Here the candidates are 15 crystals that contain silicon, and the target is a minimum direct gap of 1.17 eV within 0.20 eV. We compute it with HSE06 in VASP for one crystal at a time. The structures used here were not relaxed with the same method: they had been relaxed with PBEsol beforehand.

The mean atomic mass is already known for every candidate and is listed below.

| candidate | mean atomic mass (u) |
|---|---|
| MoSi2 (P6_222) | 50.7 |
| InSi2SbO8 (I-4m2) | 35.1 |
| HfNiSi (half-Heusler) | 88.4 |
| Si3GeO8 (R3m) | 23.7 |
| Si3Ge4Sn (Amm2) | 61.7 |
| LiGaSi (half-Heusler) | 34.9 |
| Si2N2O (Cmc2_1) | 20.0 |
| TiSi2O6 (C2) | 22.2 |
| Zr2TiSiO8 (I-4m2) | 32.2 |
| Hf2SiGeO8 (P2/m) | 48.8 |
| SnSiO4 (Cmmm) | 35.1 |
| Ti3SiO8 (Cmmm) | 25.0 |
| NaSr2SiI (P4mm) | 70.6 |
| TiSiO4 (Pmmm) | 23.3 |
| TiSi3C4 (P-4m2) | 22.5 |

Among crystals that contain silicon, a higher mean atomic mass has so far mostly gone with a smaller minimum direct gap. This guides the choice of the next candidate.

1. The first calculation, for NaSr2SiI, gives 0.30 eV.
2. The result is below target, so Si3Ge4Sn, with a lower mean atomic mass of 61.7 u, is next. It gives 0.72 eV.
3. From the last two results, a linear estimate gives a mean atomic mass of about 52.2 u. Among the crystals not yet calculated, MoSi2 is closest with 50.7 u. Its result is 1.14 eV.

That makes it the crystal we set out to find.